# Finding the share of Ta replaced by Nb that gives Ta3N5 (Cmcm) a desired band gap

The question addressed here is at which share of Ta replaced by Nb the band gap of Ta3N5 (Cmcm) reaches 1.12 eV, within 0.02 eV, and it is answered by PBEsol calculations in VASP 6.6.1. Calculations are available only at 0, 33.3, 66.7, 83.3 and 100 %, so the answer can be given only in terms of these settings.

Starting at 83.3 %, the first run returns 0.75 eV. This is too low, and a single run does not show in which direction the setting should move, so a second run is made at 100 %, giving 0.70 eV. This moved the value away from the target, and the search therefore turns to the other side, at 66.7 %, which yields 0.84 eV. A linear estimate based on the last two runs puts the target near 0 %. Since the closest setting available is 0 %, the run is made there, with a result of 1.12 eV. The run at 0 %, with 1.12 eV, meets the target of 1.12 eV, and the search ends after four runs.